Among 10 films with (010) faces that contain tungsten, which one reaches a surface energy of 2.78 J/m², to within 0.07 J/m²? Candidates are calculated one by one with PET-OMat-S in UPET 0.3.1. Earlier calculations provide the mean nearest-neighbour distance for all candidates, listed here.

| candidate | crystal structure | film | mean nearest-neighbour distance (Å) |
|---|---|---|---|
| VW2Si6(010) | Immm | 15.6 Å | 2.553 |
| Hf2W2N5(010) | C2/m | 4.3 Å | 2.054 |
| W3Si4Ge2(010) | Fmm2 | 20.6 Å | 2.588 |
| Zr3RuW2Si3(010) | Amm2 | 12.2 Å | 2.597 |
| W2Si3Ge(010) | Amm2 | 9.1 Å | 2.555 |
| NbW2Mo3(010) | Cmm2 | 6.8 Å | 2.700 |
| WP2(010) | C2/m | 4.7 Å | 2.387 |
| TaV2W3(010) | Cmmm | 6.7 Å | 2.661 |
| Ta4WC5(010) | Immm | 8.8 Å | 2.147 |
| VCo2WSi2(010) | Pmc2_1 | 6.8 Å | 2.336 |

For films with (010) faces that contain tungsten, those whose mean nearest-neighbour distance is larger have mostly had a surface energy that is higher as well, according to earlier results. That guides which candidate comes next.

1. NbW2Mo3(010) is calculated first and gives 2.86 J/m².
2. That is too high, so the next candidate should have a smaller mean nearest-neighbour distance: TaV2W3(010), with 2.661 Å. It gives 2.82 J/m².

So this is the crystal that fits the target of 2.78 J/m². The search ends after two runs.